For Mn2FeCo (Pmm2), the mean nearest-neighbour distance depends on strain along [001] under uniaxial stress. The aim is a value of 2.4458 Å, within 0.0004 Å. The calculations are done with MACE-MPA-0 in MACE. The settings at which a calculation may be performed are restricted to -2, -1, 0, +1 and +2 %.

A first calculation at 0 % gives 2.4433 Å. So far the result was too low. It is known that stretching a crystal usually moves its atoms apart. That pointed to +1 % as the next setting. The run gave 2.4446 Å. Draw a straight line through the last two results. It meets the target near +1.9 %. The closest setting is +2 %, which gives 2.4455 Å. The target is met within the tolerance. That ends the search after three runs.

The next table gathers the runs. Each row is one run, in the order it was made.

| strain (%) | mean nearest-neighbour distance (Å) |
|---|---|
| 0 | 2.4433 |
| 1 | 2.4446 |
| 2 | 2.4455 |